# Tuning the in-plane stress of GaIn3Se3S (P3m1) through the biaxial strain in the (0001) plane

We now ask at which biaxial strain in the (0001) plane the in-plane stress of GaIn3Se3S (P3m1) reaches 0.854 GPa, to within 0.200 GPa, and we answer this with calculations using rVV10 in the unnamed code. In answering this, we are restricted to the settings at which a run can be made, namely -2, -1, +1 and +2 %.

We begin at -1 %, where the calculation yields -0.790 GPa.
To correct a value that is too low, we use the fact that more stretching needs more tensile stress. It points to +1 % as the next setting, for which we find 0.724 GPa.
Since this is within the tolerance of the target, the search ends at this point.